Among 9 lithium-doped crystals that contain sulfur, one with a maximum gap near the Fermi level of 0.8 eV is sought. The tolerance is 0.1 eV. Candidates are calculated one after the other with r2SCAN in VASP. The table below shows the change in volume per atom for each candidate. These values come from earlier calculations.

```
candidate   crystal structure                      defect  change in volume (%)
Cd5Te4S                   R3m  Li-doped, cell of 30 atoms                 -1.82
SnS2                    Fd-3m  Li-doped, cell of 24 atoms                 -0.35
SiS2                    I-42d  Li-doped, cell of 24 atoms                  0.47
Zn3Cd3SeS5                 Cm  Li-doped, cell of 24 atoms                 -0.38
ZnHgTeS                   R3m  Li-doped, cell of 28 atoms                 -1.76
Be3Te2S                    Cc  Li-doped, cell of 36 atoms                  1.07
Sr2MgSO6                Fm-3m  Li-doped, cell of 40 atoms                  0.38
NaNbS2               P6_3/mmc  Li-doped, cell of 32 atoms                 -1.11
ZnCd3S4                 P-43m  Li-doped, cell of 32 atoms                  0.14
```

Earlier results cover lithium-doped crystals that contain sulfur. In them, a larger maximum gap near the Fermi level usually accompanies a larger change in volume per atom. That trend guides which candidate comes next.

Li-doped Be3Te2S is calculated first. Its maximum gap near the Fermi level is 2.2 eV. Too high. The next pick is Li-doped SnS2, whose change in volume per atom is smaller, at -0.35 %. The result is 1.3 eV. Linear estimate: the target lies at a change in volume per atom of about -1.14 %. Among those left, Li-doped NaNbS2 is closest, with -1.11 %. It gives 0.8 eV. It matches the target of 0.8 eV. The search stops after three runs.